### A target electron affinity among films that contain oxygen

The goal is an electron affinity of 4.5 eV, with a tolerance of 0.1 eV, among 12 films that contain oxygen. We work through them one by one with LDA calculations in Quantum ESPRESSO.

Earlier calculations give us the band gap for each candidate. They are collected here:

| candidate | crystal structure | film | band gap (eV) |
|---|---|---|---|
| ScAlO3(11-20) | R3c | 5.0 Å | 4.012 |
| LiGaO2(11-20) | R-3m | 8.7 Å | 2.724 |
| YAlO3(11-20) | P3m1 | 9.9 Å | 2.816 |
| Cu2O(111) | Pn-3m | 9.7 Å | 0.627 |
| Li2HfO3(100) | C2/m | 4.7 Å | 4.174 |
| Al2GaInO6(10-10) | P-3m1 | 8.2 Å | 1.732 |
| ZrO2(001) | P2_1/c | 7.8 Å | 3.733 |
| ZnCdO2(11-20) | R3m | 6.6 Å | 0.865 |
| GeO2(101) | rutile | 7.2 Å | 1.200 |
| Mg3ZnO4(11-20) | P3m1 | 4.8 Å | 2.343 |
| ZrHfO4(010) | Pmmn | 5.3 Å | 2.447 |
| GaAgO2(11-20) | P3m1 | 7.7 Å | 0.804 |

For films that contain oxygen, the band gap and the electron affinity have mostly moved in opposite directions in earlier results: a larger band gap, a smaller electron affinity. That tells us where to look next.

So we try Li2HfO3(100) first, and the electron affinity is 2.0 eV. We're under the target, so the next candidate should have a smaller band gap. Al2GaInO6(10-10) has 1.732 eV, and it comes out at 4.6 eV. This is close enough to the target of 4.5 eV, so the search can stop with this crystal.